This memo reports a search among 15 crystals that contain nickel for one with a maximum zone-centre phonon frequency without LO shift of 331.90 cm⁻¹, to within 10.00 cm⁻¹. Candidates are calculated one after another with r2SCAN using GPAW.

The table below lists the volume per atom of each candidate, taken from earlier calculations.

```
candidate     structure  volume per atom (Å³)
NiSi               Pmmn                11.383
ZrNiSn     half-Heusler                19.035
NiSi2          fluorite                13.093
HfNiGe     half-Heusler                16.434
TiAlNi2         Heusler                12.512
HfNiSi     half-Heusler                15.910
LiAl2Ni         Heusler                12.496
NiP2               C2/c                14.741
NiSn          CsCl type                15.843
NiCuPt     half-Heusler                14.699
NiH           rock salt                 6.256
NiPt          CsCl type                12.994
NiHg4             Im-3m                22.665
MgNiBi     half-Heusler                19.852
Al2Ni      antifluorite                14.983
```

Guided by earlier results for crystals that contain nickel, where a larger volume per atom mostly came with a lower maximum zone-centre phonon frequency without LO shift, the search picks candidates accordingly.

NiH was calculated first and gives 549.33 cm⁻¹. Too high. Moving to a larger volume per atom, the next candidate is NiSi2 (13.093 Å³), which gives 333.17 cm⁻¹. The crystal meets the requirement, so no further candidates are checked. Total: two runs.